### Matching a prescribed defect formation energy within a set of selenium vacancies in crystals that contain selenium

Which of 17 selenium vacancies in crystals that contain selenium has a defect formation energy of 0.960 eV, within 0.090 eV? We calculate defect formation energy for one candidate at a time, at the PBE+D3(BJ) level with VASP 6.6.1. For each candidate, the maximum shift of a host atom from earlier calculations is shown below.

```
candidate    crystal structure                                                                                  defect  max. shift of a host atom (Å)
TiSn2Se3S3                P3m1                                              Se vacancy (site 3 of 3), cell of 35 atoms                          0.697
ZrHfSe2S2                 P3m1                                             Se vacancy (next to 3 Zr), cell of 23 atoms                          0.056
MoSeS                       Cm                                              Se vacancy (site 2 of 3), cell of 26 atoms                          0.089
W2Se3S                  Pmn2_1                                              Se vacancy (site 3 of 3), cell of 23 atoms                          0.135
TiMoSeS3                  P3m1                                                            Se vacancy, cell of 23 atoms                          0.549
TeSe                    P3_221                                                            Se vacancy, cell of 23 atoms                          2.312
Mo2Se3S                  P-6m2                                              Se vacancy (site 2 of 3), cell of 35 atoms                          0.037
SnSeS                     P3m1                                              Se vacancy (site 1 of 3), cell of 35 atoms                          0.629
Sb2TeSeS                   R3m                                                            Se vacancy, cell of 34 atoms                          0.327
ZrHf2Se6                 P-3m1                                              Se vacancy (site 1 of 3), cell of 35 atoms                          0.054
Mo4Se7S                   P3m1                                              Se vacancy (site 6 of 7), cell of 35 atoms                          0.040
BiSb3Te4Se2                 Cm                                    Se vacancy (next to 1 Bi and 5 Sb), cell of 29 atoms                          0.344
InSb3Se6                   R3m                                              Se vacancy (site 6 of 6), cell of 29 atoms                          0.369
GeSn3Se8                  P2/m                                              Se vacancy (site 1 of 4), cell of 23 atoms                          0.643
TaMoSe4                  P-6m2  Se vacancy (next to 3 Mo), −0.75% biaxial strain in the (0001) plane, cell of 23 atoms                          0.041
GaInSe2                  P-6m2                                             Se vacancy (next to 3 Ga), cell of 31 atoms                          0.425
ZrSnSe4                  P-3m1                                             Se vacancy (next to 3 Sn), cell of 23 atoms                          0.609
```

Earlier results for selenium vacancies in crystals that contain selenium indicate that those with a larger maximum shift of a host atom mostly have a lower defect formation energy, which is used to guide the search.

The calculation for the Se vacancy in ZrHfSe2S2 comes first and returns 3.453 eV. Since the value is too high, the Se vacancy in TeSe is tried next, having a larger maximum shift of a host atom of 2.312 Å. It yields 0.948 eV. Since this agrees with the target of 0.960 eV, the search ends with this crystal.